**Adjusting biaxial strain in the (0001) plane to reach a set volume per atom for KAlMo2O8 (P-3m1)**

Search over the biaxial strain in the (0001) plane for KAlMo2O8 (P-3m1), target volume per atom 16.32 Å³, tolerance 0.04 Å³. Method PET-OMat-S, program UPET. The calculations can be done at -2.4, -1.2, 0, +1.2 and +2.4 % and at no other settings.

At 0 % the first run gives 16.65 Å³. The value is too high. Stretching a crystal usually gives it more volume, so the search moves to -1.2 %, which gives 16.44 Å³. Straight-line estimate: -1.9 %. Next run at the nearest available setting, -2.4 %. Result 16.32 Å³. That meets the target 16.32 Å³ within tolerance. Search stopped after three runs.